## Log: screening crystals with the antifluorite structure by band gap

I am searching 11 crystals with the antifluorite structure for a band gap of 3.434 eV, within 0.100 eV, calculating one candidate at a time with PBE0 in VASP. I used structures relaxed beforehand with PBEsol.

The mean atomic mass is already known for every candidate and is listed below.

```
candidate  mean atomic mass (u)
Mg2Si                        26
Na2S                         26
Sr2Si                        68
K2O                          31
Na2Te                        58
Li2S                         15
K2Te                         69
Li2O                         10
K2S                          37
Li2Te                        47
Li2Se                        31
```

For crystals with the antifluorite structure, earlier results suggest that when the mean atomic mass is higher, the band gap is mostly smaller. That guides my next pick.

The first candidate is K2S, and its band gap comes out as 4.119 eV.

Too high. I moved to Li2Te, whose mean atomic mass is higher (47 u), and got 3.837 eV.

The linear estimate from the last two results is a mean atomic mass of about 61 u. The closest remaining candidate is Na2Te, at 58 u, which gives 3.539 eV.

Linear estimate: mean atomic mass about 62 u. Nearest remaining: Sr2Si, 68 u. Result: 1.345 eV.

I am closing this search without a match. Going by the results so far and the rule I used to pick candidates, the crystal I want should have a mean atomic mass between 58 u and 68 u, but none of the untried candidates falls in that range. The closest I got, after four runs, was 3.539 eV, for Na2Te.